Using HSE06@PBE in GPAW, we search for the biaxial strain in the (0001) plane that gives BN (P6_3/mmc) a band gap of 4.690 eV, within 0.010 eV. The geometries were not relaxed in this step, but earlier with rev-vdW-DF2. Calculations were possible only at -1, 0, +1 and +2 %.

Starting with 0 %, we get 4.772 eV. Since the value is too high and one run leaves the direction open, we add a run at -1 %, giving 4.862 eV. The straight line through the last two points meets the target at roughly +0.9 %. At +1 %, the closest available setting, the result is 4.691 eV. That is close enough to the target of 4.690 eV, and the search stops after three runs.

To keep track of them, the runs are listed here in the same order in which they were done.

| strain (%) | band gap (eV) |
|---|---|
| 0 | 4.772 |
| -1 | 4.862 |
| 1 | 4.691 |